Which of 12 crystals that contain antimony has a band gap of 3.9 eV, within 0.2 eV? We calculate the band gap for one candidate at a time, with B3LYP in VASP. The structures themselves were not relaxed here. That was done before, with PBE+D3(BJ). The table below gives the mean atomic mass of each candidate, which is known in advance.

\begin{tabular}{lrr}
\hline
candidate & structure & mean atomic mass (u) \\
\hline
Bi4Sb2Te9 & C2/m & 149 \\
ScSbTeSe2 & R3m & 90 \\
Sb2IBrO2 & P4mm & 80 \\
Sb3As5O12 & P1 & 47 \\
SbAsO3 & P2\_1/c & 49 \\
Sb3AsO6 & P2\_1 & 54 \\
Sb4Se3S3 & P2/m & 82 \\
CuSbS2 & Pnma & 62 \\
BiSb3Te3Se3 & R3m & 119 \\
CuSbSe2 & Pnma & 86 \\
Sb2O3 & P2\_1/c & 58 \\
CuSbTe2 & Pnma & 110 \\
\hline
\end{tabular}

Among crystals that contain antimony, a higher mean atomic mass mostly goes with a smaller band gap, according to earlier results. The search uses this to pick the next candidate.

The search begins with Sb3As5O12. The calculation gives 4.8 eV. That is too high. So the next crystal should have a higher mean atomic mass. We pick CuSbS2, with 62 u. It gives 2.0 eV. A linear estimate puts the ideal mean atomic mass at about 52 u. Among those left, Sb3AsO6 is nearest with 54 u. It gives 4.4 eV. A straight line through the last two results puts the target at a mean atomic mass of about 56 u. Of the crystals left, Sb2O3 comes closest, at 58 u. It gives 4.0 eV. The result is within the tolerance of the target value. This crystal is the answer.